**Search among films that contain antimony for a wanted ionisation energy**

Among 16 films that contain antimony, we looked for a crystal with an ionisation energy of 6.851 eV, within 0.200 eV. Each candidate was calculated separately with PBEsol in Quantum ESPRESSO.

Earlier calculations had given the mean nearest-neighbour distance for every candidate. The values were as follows.

| candidate | crystal structure | film | mean nearest-neighbour distance (Å) |
|---|---|---|---|
| Ga2In3SbAs4(100) | Imm2 | 8.5 Å | 2.54 |
| CoSbS(100) | Pmn2_1 | 3.6 Å | 2.24 |
| In2SbP(110) | – | 8 Å, Sb at the surface | 2.57 |
| Ga5Sb2As2P(11-20) | R3m | 8.2 Å | 2.45 |
| InSb(110) | – | 9 Å, Sb at the surface | 2.81 |
| Li2NbSbO6(11-20) | R-3 | 10.3 Å | 1.92 |
| GaIn2SbAs2(11-20) | P3m1 | 4.3 Å | 2.54 |
| Rb3Sb(0001) | P6_3/mmc | 5.6 Å | 3.71 |
| ZnSb2O6(100) | P4_2/mnm | 4.7 Å | 1.93 |
| IrSbTe(100) | Pca2_1 | 6.4 Å | 2.58 |
| CaSb2O6(11-20) | P-31m | 5.3 Å | 1.96 |
| Al6SbAs3P2(10-10) | P31m | 6.0 Å | 2.39 |
| Na6BiSb(11-20) | P-6m2 | 13.4 Å | 3.08 |
| Al2SbAs(110) | – | 9 Å, As at the surface | 2.52 |
| Al3Sb2As(010) | Imm2 | 6.4 Å | 2.54 |
| SrSb2O6(10-11) | P-31m | 10.5 Å | 2.03 |

Earlier results for films that contain antimony showed that those with a larger mean nearest-neighbour distance mostly had a lower ionisation energy, and this guided the choice of candidates.

1. The calculation for the first candidate, Li2NbSbO6(11-20), gave 7.232 eV.
2. Because the last result was too high, SrSb2O6(10-11), with a larger mean nearest-neighbour distance of 2.03 Å, was calculated next and gave 6.928 eV.

This was the crystal in question, found after two runs.